My goal was a lattice parameter a of 6.0488 Å for AgBr (zinc blende), within 0.0100 Å, by adjusting the share of Br replaced by Cl. I did the calculations in tblite 0.8.0 at the GFN1-xTB level. Any run I do has to be at one of 0, 25, 50, 75 and 100 %, as no other settings are possible.

At 0 %, the first result was 6.3248 Å. The value from my first run was too high, and that run had used the last setting available in that direction. That left one side only, so I tried 50 % and got 6.1894 Å. That moved toward the target, though not enough. I continued to 100 % and got 6.0503 Å. Close enough to the target, so I stopped here.